We want the volume per atom of SiGeSn (C2/m) to be 25.410 Å³, within 0.020 Å³. The question is which biaxial strain in the (001) plane gives this. Calculations with PBEsol in GPAW answer it. The runs can be done at -0.5, 0, +0.5 and +1 %. No other settings are possible.

We start at −0.5 %. The result is 25.100 Å³. The value so far is too low. We know that stretching a crystal usually gives it more volume. So the next setting is +0.5 %, on the side this points to. It gives 25.419 Å³. This meets the target of 25.410 Å³ within the tolerance. The search took two runs.